Among 9 crystals that contain lithium, one with a density of 0.85 g/cm³ to within 0.20 g/cm³ was sought. Candidates were calculated one at a time with LDA in VASP.

Each candidate's mean atomic mass, known before the search, is shown below.

```
candidate	structure	mean atomic mass (u)
LiH	CsCl type	4.0
Li3SCl	Pm-3m	17.7
Li5Os3	I4/mmm	75.7
LiY3	Cu3Au type	68.4
Li3SeCl	Pm-3m	27.0
BaLiF3	cubic perovskite	40.3
LiNO3	R-3c	13.8
LiCd	Fd-3m	59.7
Li2Hg	antifluorite	71.5
```

For crystals that contain lithium, earlier results indicate that the density is mostly higher where the mean atomic mass is higher. This relation was used to choose candidates.

1. For Li2Hg, the first candidate, the result is 5.91 g/cm³.
2. The value lies above the target. The search therefore moves to Li3SeCl, whose mean atomic mass of 27.0 u is lower, and obtains 2.20 g/cm³.
3. Joining the last two results by a straight line gives an estimated mean atomic mass of about 10.8 u, and LiNO3, with 13.8 u, is the closest candidate left. Its result is 2.65 g/cm³.
4. Contrary to the rule of thumb, the value for LiNO3 lies further from the target, which indicates that the mean atomic mass alone does not decide the outcome. As the value is above the target, LiH is chosen next for its lower mean atomic mass of 4.0 u, and it gives 0.91 g/cm³.

This crystal is therefore the one sought, and the search ends here.